Choosing the biaxial strain in the (0001) plane for a wanted minimum direct gap of ZnAl3GaCdO8 (R3m)

Which biaxial strain in the (0001) plane brings the minimum direct gap of ZnAl3GaCdO8 (R3m) to 4.41 eV, within 0.01 eV? HSE06@PBE calculations in GPAW give the answer. Structures come from an earlier relaxation with PBEsol. Settings are limited to -1.5, -0.75, 0, +0.75 and +1.5 %.

The search starts at 0 %, which gives 4.56 eV. This is above the target. With a single run the direction is unclear, so -1.5 % is tried next: 4.61 eV.

The last step went the wrong way, so the next run is on the other side, at +0.75 %: 4.53 eV. The last step moved toward the target but fell short, so the next run is at +1.5 %, further on. It gives 4.41 eV. This is within tolerance of the target, so the search ends.